Using PBE+D3(BJ) in GPAW, we calculate the formation energy of 14 crystals that contain molybdenum one by one until a value of -0.82 eV/atom, within 0.01 eV/atom, is found. Earlier calculations give the mean nearest-neighbour distance for every candidate, as listed in the following table.

```
candidate,structure,mean nearest-neighbour distance (Å)
MoSeS,C2/m,2.439
VMoTe2S2,P3m1,2.485
ReMoSe2S2,Pm,2.425
ReW2MoTe8,Pm,2.712
Mo4Te3Se5,Pm,2.573
TaMo2SnSe4S4,P3m1,2.514
MoAsF,R3m,2.306
Mo2TeS3,P-3m1,2.458
WMo3Se3S5,P3m1,2.434
Mo2TeS3,Cm,2.450
W2MoSnS8,P3m1,2.449
HfMoTeSe3,P3m1,2.635
Mo4Te2Se3S3,P3m1,2.510
NbMoS4,P-3m1,2.431
```

Earlier results for crystals that contain molybdenum link a larger mean nearest-neighbour distance to a higher formation energy in most cases, and the candidates are chosen accordingly. The first candidate is Mo4Te3Se5, with a calculated formation energy of -0.52 eV/atom. This is above the target, so a crystal with a smaller mean nearest-neighbour distance is next: MoSeS, with 2.439 Å. It gives -0.85 eV/atom. The linear estimate from the last two results places the target near a mean nearest-neighbour distance of 2.451 Å. The closest remaining candidate is Mo2TeS3 (Cm), at 2.450 Å, which yields -0.82 eV/atom. This matches the target of -0.82 eV/atom, so the search ends with this crystal.